### Pressure and the lattice parameter c of LaLuAl2O6 (P4/mmm)

The task is to find the pressure that brings the lattice parameter c of LaLuAl2O6 (P4/mmm) to 7.432 Å. A deviation of up to 0.003 Å is accepted. We use PBE in VASP. The available settings are 0, 1.5, 3 and 4.5 GPa. No others can be used.

The first run, at 1.5 GPa, gives 7.468 Å.

The value so far is too high. It is known that pressure usually shortens the lattice parameters. The next run therefore used 3 GPa and gave 7.449 Å.

By a linear estimate from the last two runs, the target lies near 4.3 GPa. The closest setting is 4.5 GPa. Its result is 7.432 Å.

This meets the target of 7.432 Å within the tolerance. The search ends after three runs.

All runs described above are listed here in order.

```
pressure (GPa)	c (Å)
1.5	7.468
3	7.449
4.5	7.432
```